Searching crystals that contain aluminium for a chosen bulk modulus

Here the task was to find, among 10 crystals that contain aluminium, a crystal with a bulk modulus of 158.4 GPa (tolerance 5.0 GPa). We worked through them one by one with PET-OMat-S calculations in UPET. The table below gave the volume per atom for every candidate, taken from earlier calculations.

| candidate | structure | volume per atom (Å³) |
|---|---|---|
| Ti6AlBSb | P-6 | 16.273 |
| Al4AgAu | Cccm | 17.783 |
| MnAl2Ag | P4/mmm | 14.820 |
| Al3GaPd2 | Fmm2 | 16.574 |
| Al2In4Sb3P3 | P3m1 | 29.205 |
| HfAlCu2 | P4mm | 15.073 |
| AlMo2N3 | R32 | 9.762 |
| AlNi6Au | P4/mmm | 11.901 |
| LaAl2BiO6 | R3 | 11.198 |
| Al2In3Sb2As3 | R3m | 29.794 |

The choice was guided by earlier results for crystals that contain aluminium, where those with a larger volume per atom mostly had a lower bulk modulus. First up was Al2In3Sb2As3. Its bulk modulus was 46.9 GPa. It was too low, so we went for a crystal with a smaller volume per atom. That was Al4AgAu, at 17.783 Å³, and it came out at 87.1 GPa. The value was too low. Next came LaAl2BiO6, a crystal with a smaller volume per atom (11.198 Å³), and it gave 155.9 GPa. That matched the target of 158.4 GPa, and the search ended after three runs.